Selecting from crystals that contain selenium by density

Which of 8 crystals that contain selenium has a density of 4.39 g/cm³, to within 0.09 g/cm³? To answer this, the density is calculated for one candidate at a time, with PBEsol+U in the unnamed plane-wave code. For each candidate we already know the mean atomic mass, as listed below.

```
candidate    structure  mean atomic mass (u)
ZnCdSe2            R3m                 83.93
Zr2HfTiSe8       P-4m2                 86.71
MgZnSe2           P3m1                 61.91
Zn2TeSe           P3m1                 84.33
Mg3Zn2CdSe6       P31m                 65.83
Pb2TeSe           P3m1                155.24
MnSe         rock salt                 66.95
Hg2TeSe           P3m1                151.94
```

For crystals that contain selenium, previous results indicate that the density is mostly higher where the mean atomic mass is higher. The search makes use of this when choosing the next crystal. First, Zn2TeSe is calculated, giving 5.54 g/cm³. The result is above the target. We therefore move to a lower mean atomic mass and take MgZnSe2 (61.91 u), which gives 4.23 g/cm³. The last two results, taken on a straight line, point to a mean atomic mass of about 64.65 u. We therefore take Mg3Zn2CdSe6, whose mean atomic mass of 65.83 u is nearest, and obtain 4.34 g/cm³. This crystal is therefore the one we were looking for, and no further candidates need checking.